The question: which of 10 crystals that contain silicon has a formation energy of -2.9398 eV/atom, within 0.1000 eV/atom? The formation energy is calculated with PBEsol in Quantum ESPRESSO, one candidate at a time. Previous calculations already give one property for each candidate. That property is the volume per atom. The table shows it.

| candidate | volume per atom (Å³) |
|---|---|
| Ti3Co2NiSi3 (Amm2) | 12.62 |
| Mg2TiSiO6 (R3) | 9.46 |
| ZrNbSi2O8 (I-4m2) | 10.73 |
| TiPtSi (half-Heusler) | 16.57 |
| Ti3Ni3Si2Ge (P-6) | 13.01 |
| LaCu2Si (R-3m) | 17.95 |
| ZrTiSiGe (P2_1/m) | 16.42 |
| Sc2ZnSi (P4/mmm) | 17.48 |
| Pd2Pt2Si3Ge (Pm) | 15.02 |
| ZrTi2MoSi4 (Pmmm) | 15.00 |

The trend holds within crystals that contain silicon. Earlier results link a larger volume per atom to a higher formation energy in most cases. So the volume per atom guides the choice.

First candidate: LaCu2Si, with a formation energy of -0.4188 eV/atom. The result is too high. ZrNbSi2O8 has a smaller volume per atom, namely 10.73 Å³. It comes out at -2.9182 eV/atom. That crystal meets the target of -2.9398 eV/atom. The search ends after two runs.